The question addressed here is at which biaxial strain in its plane the mean nearest-neighbour distance of WMoS4 (single layer) comes to 2.3881 Å within 0.0010 Å. Calculations with PET-OMAD-S in UPET 0.3.1 provide the answer. Runs can be carried out at -1.5, -0.75, 0, +0.75 and +1.5 %, and at no other setting.

A first calculation at 0 % yields 2.3929 Å.

The value obtained so far is too high. Since stretching a crystal usually moves its atoms apart, the next run uses -1.5 %, which gives 2.3833 Å.

The last two runs, joined by a straight line, point to roughly -0.75 %. At -0.75 %, the closest setting that can be used, the result is 2.3880 Å.

This meets the target: at -0.75 %, the value is 2.3880 Å. The search took three runs.